Which biaxial strain in the (001) plane gives GaBAs2 (P-4m2) a density of 5.38 g/cm³, within 0.02 g/cm³? Each run is an r2SCAN calculation in GPAW 26.7.0. Calculations can be done at -2.4, -1.2, 0, +1.2 and +2.4 % only.

First run at +1.2 %: 5.22 g/cm³.

So far the result is too low. Because stretching a crystal usually lowers its density, the search moves to −1.2 %. The result there is 5.39 g/cm³.

This meets the target within the tolerance, and no further runs are needed.

By interpolation, 5.38 g/cm³ exactly would fall at about −1.06 %.